The task is to find the biaxial strain in the (10-10) plane that brings the strain normal to the plane of ZrHf7N8 (P-6m2) to 0.704 %. A deviation of up to 0.100 % is accepted. We use MACE-MPA-0 in MACE 0.3.16. Only the settings -2, -1, +1 and +2 % are available for runs.

At +2 %, the first run yields -1.250 %.

The value so far is too low. It is known that a crystal that is stretched in a plane usually gets thinner across it. The next run therefore used +1 % and gave -0.634 %.

A straight line through the last two runs reaches the target at about -1.2 %. The nearest available setting is -1 %. It gives 0.659 %.

This is within the tolerance, and the search ends.